# Search among crystals that contain molybdenum for a target maximum zone-centre phonon frequency without LO shift

A maximum zone-centre phonon frequency without LO shift of 426 cm⁻¹, within 20 cm⁻¹, is the target of this search among 14 crystals that contain molybdenum. For each candidate, the maximum zone-centre phonon frequency without LO shift is obtained from a separate SevenNet-l3i5 calculation in SevenNet. The following table lists the mean nearest-neighbour distance of every candidate, as known from earlier calculations.

```
candidate,structure,mean nearest-neighbour distance (Å)
MoTeO6,Pmm2,1.881
CoNi2Mo,F-43m,2.498
Ti2NbMoN4,P3m1,2.154
ReMoS6,P4/m,2.226
TiCo4Mo,F-43m,2.485
Ga3WMo2O12,C2/m,1.950
CrMoN2,Cm,2.061
TaCo3Ru3Mo,Pm,2.555
Co3Ru3WMo,Pm,2.568
HfMo3N4,P4/mmm,2.149
NiMoSi,half-Heusler,2.424
MoGeH2O6,R-3,1.559
ReMoC2S2,P2/m,2.169
Ti3Al2Mo3C4,P3m1,2.217
```

Among crystals that contain molybdenum, earlier results show that the maximum zone-centre phonon frequency without LO shift is mostly lower where the mean nearest-neighbour distance is larger. The candidates are chosen with this in mind. The first candidate is Co3Ru3WMo, for which a maximum zone-centre phonon frequency without LO shift of 259 cm⁻¹ is obtained. The last result falls short of the target. A candidate with a smaller mean nearest-neighbour distance is therefore calculated: NiMoSi (2.424 Å), which yields 412 cm⁻¹. With this result inside the tolerance, the crystal is identified as the one sought, after two runs.